# Candidates for a given defect formation energy from point defects in crystals that contain molybdenum

This search covers 12 point defects in crystals that contain molybdenum. The target is a defect formation energy of 2.9 eV, within 0.3 eV. r2SCAN+D3(BJ) calculations in VASP 6.6.1 are run for one candidate at a time.

Earlier calculations provide one maximum shift of a host atom per candidate. The table lists these values.

```
candidate   crystal structure                                             defect  max. shift of a host atom (Å)
Mo4SeS7                  P3m1         Mo vacancy (site 4 of 4), cell of 35 atoms                           0.10
WMo3S8                   Pmm2   W-on-Mo antisite (site 1 of 3), cell of 24 atoms                           0.01
TaMoSe2S2                 R3m                Ta-on-Mo antisite, cell of 24 atoms                           0.03
TaReMo2S8                Pmm2  Ta-on-Mo antisite (site 2 of 2), cell of 24 atoms                           0.03
W2Mo2Se3S5               P3m1          W vacancy (site 1 of 2), cell of 35 atoms                           0.15
MoSeS                   P-6m2                       Se vacancy, cell of 23 atoms                           0.06
Mo4Te3SeS4                 Pm  Se-on-Te antisite (site 3 of 3), cell of 24 atoms                           0.05
W2Mo2SeS7                P3m1          S vacancy (site 2 of 7), cell of 35 atoms                           0.08
WMoTeS3                  P3m1                 Mo-on-W antisite, cell of 24 atoms                           0.01
WMo3Se2S6                  Cm         Mo vacancy (site 1 of 3), cell of 23 atoms                           0.46
Mo2SeS3                  Pmm2          S vacancy (site 2 of 3), cell of 23 atoms                           0.05
Mo2TeS3                  P3m1          S vacancy (site 3 of 3), cell of 23 atoms                           0.04
```

Earlier results indicate a rule for point defects in crystals that contain molybdenum. Those with a larger maximum shift of a host atom mostly show a higher defect formation energy. The search relies on this rule.

1. The first candidate is the W vacancy in W2Mo2Se3S5. Its defect formation energy comes out as 6.4 eV.
2. The value is above the target. The next candidate needs a smaller maximum shift of a host atom. The W-on-Mo antisite in WMo3S8 has 0.01 Å and gives 0.2 eV.
3. The target is estimated at a maximum shift of a host atom of about 0.07 Å by a straight line through the last two points, and the S vacancy in W2Mo2SeS7, with 0.08 Å, is the closest remaining choice. It gives 3.4 eV.
4. A straight line through the last two results puts the target at a maximum shift of a host atom of about 0.07 Å. Of the crystals left, the Se vacancy in MoSeS comes nearest with 0.06 Å, and it gives 2.9 eV.

This matches the target of 2.9 eV within the tolerance. It is the crystal that was sought.